Tl4O3 (single layer): adjusting the biaxial strain in its plane to set the band gap

Runs with PBEsol in GPAW 26.7.0 were used to locate the biaxial strain in its plane at which the band gap of Tl4O3 (single layer) equals 1.02 eV to within 0.01 eV. The set of possible settings is fixed: -2, -1, 0, +1 and +2 %.

Starting at 0 %, the result is 0.92 eV.

This falls short of the target. A second run at +2 % is needed to see which way to move, and it gives 1.03 eV.

That result is within the tolerance of the target, which ends the search.

Between the calculated points, 1.02 eV would be hit at about +1.82 %.